Among 9 crystals that contain arsenic, a crystal with a formation energy of -0.5369 eV/atom, within 0.0300 eV/atom, is sought. Calculations with PBEsol in GPAW 26.7.0 are carried out for one candidate after another. The volume per atom of each candidate, known from earlier calculations, is listed in the following table.

\begin{tabular}{lrr}
\hline
candidate & structure & volume per atom (Å³) \\
\hline
Al3Sb2As & P3m1 & 27.00 \\
GaIn3Sb2As2 & Pmm2 & 29.71 \\
In2SbAs & P3m1 & 31.10 \\
Al3BAs4 & Amm2 & 20.53 \\
MnPbAsF & P4/nmm & 18.24 \\
AlInAs2 & P-4m2 & 25.33 \\
BiAsO4 & I4\_1/a & 12.67 \\
Al3Ga5Sb6As2 & Pm & 27.27 \\
GaNi2As & Pmc2\_1 & 13.23 \\
\hline
\end{tabular}

The choice was guided by earlier results for crystals that contain arsenic, in which the formation energy is mostly higher where the volume per atom is larger. For the first candidate, GaIn3Sb2As2, a value of -0.1284 eV/atom is found. The last value lies above the target. Moving to a smaller volume per atom, Al3BAs4 (20.53 Å³) is calculated, and -0.1710 eV/atom is obtained. A crystal with a smaller volume per atom is required, as the last value is too high. GaNi2As, whose volume per atom is 13.23 Å³, yields -0.3813 eV/atom. With the result too high, BiAsO4 is taken next, as its volume per atom of 12.67 Å³ is smaller. It gives -1.3320 eV/atom. For the volume per atom, the data obtained so far and the rule guiding the search place the wanted crystal between 12.67 Å³ and 13.23 Å³. No untried candidate is found in this range, and the search is therefore closed without a match. Across four runs, the result nearest to -0.5369 eV/atom was recorded for GaNi2As, at -0.3813 eV/atom.